# How biaxial strain in the (100) plane controls the strain normal to the plane of TiPtSi (Pnma)

Goal of this search: a strain normal to the plane of -2.040 % for TiPtSi (Pnma), with a tolerance of 0.200 %. The setting varied is biaxial strain in the (100) plane. Calculations use r2SCAN in VASP 6.6.1. The choice of settings is fixed. Calculations can be done at -2.4, -1.2, +1.2 and +2.4 %, and at no other values.

We start at +1.2 %. The result is -1.074 %. Here the result is too high. It is known that a crystal that is stretched in a plane usually gets thinner across it. Following this, we try +2.4 %. It yields -2.065 %.

Close enough. The target of -2.040 % is reached, and the search ends after two runs. An interpolation between runs suggests exactly -2.040 % at roughly +2.37 %.